**Finding a crystal with a given elastic constant C33 among crystals of space group I4mm**

The task: find one of 8 crystals of space group I4mm whose elastic constant C33 is 410.1 GPa, within 10.0 GPa. We calculate candidates one by one with r2SCAN in the unnamed code. For each candidate, earlier calculations provide the volume per atom. We list these values below.

```
candidate  volume per atom (Å³)
Ca4BiPO                  24.388
TiWGe                    15.451
Ca4BiSbO                 26.098
ScIrSi3                  16.189
LaGa3Rh                  19.754
TiAlAg                   16.257
Ti2VC2N                   9.503
Ca4BiAsO                 24.841
```

Earlier results for crystals of space group I4mm show that those with a larger volume per atom mostly have a lower elastic constant C33. We use this to guide the choice.

Ca4BiAsO goes first. It gives 87.0 GPa.

The value falls short. We choose TiWGe, whose volume per atom of 15.451 Å³ is smaller. The calculation yields 380.9 GPa.

We need a higher value, so we move to a smaller volume per atom. Ti2VC2N has 9.503 Å³ and gives 549.5 GPa.

The search ends here without a match. The results so far and the search rule place the wanted volume per atom between 9.503 Å³ and 15.451 Å³. No untried candidate falls in that range. The closest result is that of TiWGe, with 380.9 GPa.